Using optB88-vdW in SIESTA 5.4.2, we went through 14 crystals that contain magnesium one candidate at a time, looking for one with a mean nearest-neighbour distance of 2.8463 Å, within 0.0300 Å.

The table below gives the mean atomic mass of each candidate, which is known beforehand.

```
candidate    structure  mean atomic mass (u)
MgGePN            P3m1                  35.5
Mg2CuGeO4           Cm                  31.1
Mg2TiO4         spinel                  22.9
MgSe          wurtzite                  51.6
Mg2Cu3O5          Imm2                  31.9
Mg3Se2S          I-4m2                  43.8
MgCdHg2Te3S         Pm                 119.1
MgO          rock salt                  20.2
MgZnHF3           Cmcm                  24.6
MgCdTe2          I-42d                  98.0
Mg3ZnO4         P4/mmm                  25.3
Mg2H2O3          P-3m1                  14.1
Mg3HgGe2Se8         C2                  75.0
MgGeO3            C2/c                  29.0
```

Earlier results for crystals that contain magnesium show that those with a higher mean atomic mass mostly have a larger mean nearest-neighbour distance, and we use this to guide the choice among them. First in line is Mg3Se2S. Its mean nearest-neighbour distance is 2.5450 Å. The value lies below the target, so we move to Mg3HgGe2Se8, whose higher mean atomic mass of 75.0 u should help. It gives 2.5063 Å. Mg3HgGe2Se8 does not follow the rule of thumb: its result lies further from the target, so the mean atomic mass is not the whole story. The search continues. To bring the result up, we pick a crystal with a higher mean atomic mass, namely MgCdTe2 (98.0 u), and obtain 2.8260 Å. This is close enough to 2.8463 Å to satisfy the tolerance, and we take this crystal as the result.